We set out to find which of 8 crystals of space group R3m that contain selenium has a density of 3.9 g/cm³, within 0.1 g/cm³, calculating the density with optB86b-vdW in VASP for one candidate at a time. The table below gives the mean atomic mass of each candidate, which was known before the search began.

```
candidate  mean atomic mass (u)
NaSeCN                     32.0
CuPtSeO                    88.4
Bi2Se3                    131.0
MoSe2                      84.6
InSe                       96.9
Ga2TeSe                    86.5
Al2TeSe                    65.1
In2TeSe                   109.1
```

Earlier results for crystals of space group R3m that contain selenium show that those with a higher mean atomic mass mostly also have a higher density, and this was used to guide the choice of candidates.

The first candidate was Bi2Se3, whose density came out as 7.4 g/cm³. With the value above the target, we moved to Ga2TeSe, whose mean atomic mass of 86.5 u is lower, and found 5.2 g/cm³. Drawing a straight line through the two most recent results points to a mean atomic mass of roughly 60.2 u. Among the candidates left, Al2TeSe lies closest, at 65.1 u, and its calculation returned 3.9 g/cm³. With this result the sought crystal had been found, and no further candidates were examined.